# LaLuO3 (P3m1): setting the density by means of the pressure

The question is at which pressure the density of LaLuO3 (P3m1) reaches 9.2 g/cm³, within 0.1 g/cm³. Calculations with PBEsol in SIESTA provide the answer. Calculations are available only at 0, 4, 8 and 16 GPa, so the search is confined to these settings.

The first calculation, at 0 GPa, gives 8.4 g/cm³. It is known that pressure raises the density. As the result so far was too low, the search continued with 4 GPa, yielding 8.6 g/cm³. Drawing a straight line through the last two points suggests a setting of about 16.0 GPa. The calculation at 16 GPa, the nearest possible value, gives 9.2 g/cm³. This lies within the tolerance, and the search ended there.

The following table gathers all of the runs described above, arranged in the order in which they were made.

```
pressure (GPa)  density (g/cm³)
0                           8.4
4                           8.6
16                          9.2
```